Control of density in SrPb3 (Cu3Au type) by biaxial strain in the (111) plane

We determine, with SCAN calculations in VASP, the biaxial strain in the (111) plane that brings the density of SrPb3 (Cu3Au type) to 9.386 g/cm³ within 0.020 g/cm³. The available settings are limited to 0, +1, +2 and +3 %.

At 0 %, the first run yields 9.511 g/cm³.

Given that stretching a crystal usually lowers its density and that the present value is too high, the next run uses +1 %. Its result is 9.384 g/cm³.

With this result inside the tolerance, the search is complete after two runs.

Interpolating between the runs gives about +0.98 % for exactly 9.386 g/cm³.